### Tuning the pressure to reach a chosen maximum zone-centre phonon frequency without LO shift in MnAu2 (I4/mmm)

Take MnAu2 (I4/mmm). We change its pressure until the maximum zone-centre phonon frequency without LO shift is 173.82 cm⁻¹, within 2.00 cm⁻¹. The calculations are PBE, done in VASP. There are runs at 0, 5, 10 and 15 GPa. Those are the only settings we can use.

Start with 5 GPa. The value comes out at 189.15 cm⁻¹. The result is too high. We need a second point to see the trend. At 0 GPa we get 173.55 cm⁻¹. That is close enough to the target. The search took two runs.